Out of 17 crystals of four elements, the goal is one with a Young's modulus of 31.6 GPa, within 6.0 GPa. Candidates are calculated one after another with SevenNet-l3i5+D3(BJ) in SevenNet. The mean nearest-neighbour distance of every candidate is available from previous calculations, listed below.

| candidate | structure | mean nearest-neighbour distance (Å) |
|---|---|---|
| YSc2In3N6 | C2/m | 2.2810 |
| Cs2GeI3Cl3 | R3m | 2.8002 |
| LaYI2O2 | Imma | 2.6495 |
| ScAlCu2O4 | P2/m | 1.8816 |
| ZrHf3N4Cl4 | Cm | 2.3181 |
| Zn4Cd3Se3S4 | R3m | 2.4152 |
| HfSn3Se6S2 | P3m1 | 2.6684 |
| In6Te4SeS | Cm | 2.7642 |
| Li2YBiS4 | C2/m | 2.6786 |
| RbHf2AlS6 | P4/mmm | 2.5000 |
| MgZn3CdO5 | R3m | 1.9997 |
| TiZn2PbO6 | R3 | 1.9754 |
| NaTi2BiO6 | P4mm | 1.9634 |
| Mg3Cd3Se5S | P3m1 | 2.5662 |
| Cs2ZnCdO3 | Pc | 2.2887 |
| Mg4ZnCdTe6 | Cm | 2.7398 |
| AlGaCu2O4 | P2/m | 1.8841 |

Among crystals of four elements, a larger mean nearest-neighbour distance has mostly gone together with a lower Young's modulus in earlier results, and we can use that to pick candidates. First up is NaTi2BiO6, with a Young's modulus of 91.2 GPa. The result is above the target, so I moved to a crystal with a larger mean nearest-neighbour distance, namely Cs2ZnCdO3 (2.2887 Å). That gives 61.4 GPa. A linear estimate from the last two results suggests a mean nearest-neighbour distance of about 2.6140 Å. Among those left, LaYI2O2 is closest with 2.6495 Å. Its result is 45.9 GPa. To bring the value down, the next candidate needs a larger mean nearest-neighbour distance. That is Mg4ZnCdTe6, with 2.7398 Å, which gives 31.6 GPa. So this crystal is the one, found after four runs.